The volume per atom of MgSc (CsCl type) should come to 23.197 Å³, within 0.020 Å³. The question is which strain along [110] under uniaxial stress achieves this. Runs with r2SCAN in the unnamed code are used to find out. Settings are fixed in advance. They are -2, -1, 0, +1 and +2 %, and runs are possible at these only.

A first calculation at +1 % gives 23.405 Å³.

The value so far is too high. It is known that stretching a crystal usually gives it more volume. The next setting is therefore 0 %. It gives 23.289 Å³.

The last two runs define a straight line. It meets the target near -0.8 %. The run is made at -1 %, the nearest setting, and gives 23.184 Å³.

The target is met. The search ends here, after three runs.